The question is which of 12 crystals that contain hafnium has a volume per atom of 17.54 Å³, within 0.50 Å³. The volume per atom is calculated with PBEsol in VASP, one candidate at a time. The mean atomic mass is already known for each candidate. It is listed below.

\begin{tabular}{lr}
\hline
candidate & mean atomic mass (u) \\
\hline
HfTaB2 (P4/mmm) & 95 \\
Hf3TiN4 (Pm-3m) & 80 \\
HfVO4 (Cm) & 49 \\
HfTiGe (P4/nmm) & 100 \\
SrHf3O6 (P4/mmm) & 72 \\
ZrHf7N8 (P-6m2) & 91 \\
HfTi4CN4 (Imm2) & 44 \\
ScHf5FeSb2 (Amm2) & 137 \\
ZrHf2W3N6 (P-6) & 90 \\
Hf4Sb4C (I4/mmm) & 135 \\
HfSeS (Cm) & 97 \\
Hf4AlGaPt2 (Pmmm) & 150 \\
\hline
\end{tabular}

Earlier results for crystals that contain hafnium show a trend. Those with a higher mean atomic mass mostly have a larger volume per atom. This trend guides the choice of candidates.

First, ScHf5FeSb2 is calculated. It gives 20.13 Å³. This lies above the target. Next is Hf4Sb4C, whose mean atomic mass is lower, at 135 u. Its result is 29.11 Å³. This goes against the rule of thumb. Hf4Sb4C moved the result away from the target. Factors other than the mean atomic mass play a part. To bring the result down, we pick a crystal with a lower mean atomic mass, namely SrHf3O6 (72 u), and obtain 13.36 Å³. The last two results, joined by a straight line, suggest a mean atomic mass of about 89 u. ZrHf2W3N6 is nearest among those left, at 90 u. It gives 11.50 Å³. The result for ZrHf2W3N6 moved away from the target, against the rule of thumb. So the mean atomic mass is not all that counts. The search goes on. To bring the value up I need a higher mean atomic mass, so I calculate HfTiGe (100 u) and find 17.75 Å³. This crystal meets the target. No further candidates were checked.